### Which of the crystals that contain nitrogen has the wanted minimum direct gap

Target: a minimum direct gap of 0.9 eV, within 0.2 eV. Candidates: 11 crystals that contain nitrogen. Each is calculated in turn with G0W0@LDA in ABINIT. Structures were relaxed with PBEsol before these calculations.

The mean atomic mass is known for all candidates and is given here.

```
candidate,structure,mean atomic mass (u)
ScN,P6_3/mmc,29
Li2SnN2,P-3m1,32
AlGaInN3,P3m1,42
NaSnN,P6_3mc,52
BN,zinc blende,12
SnNF,half-Heusler,51
ScAlN2,P3m1,25
GaInN2,P3m1,53
BN,rock salt,12
ZnSiN2,P3m1,30
NaHfCuN2,P-4m2,59
```

For crystals that contain nitrogen, earlier results indicate that the minimum direct gap is mostly smaller where the mean atomic mass is higher. The search uses this to decide which candidate to try.

The search starts with BN (rock salt). The result is 6.8 eV. That is too high. So the next candidate has a higher mean atomic mass: AlGaInN3, with 42 u. It gives 1.8 eV. The last two results, joined by a straight line, point to a mean atomic mass of about 47 u. SnNF, at 51 u, is the closest left. It gives 1.0 eV. This is the one that was looked for, with the target of 0.9 eV met.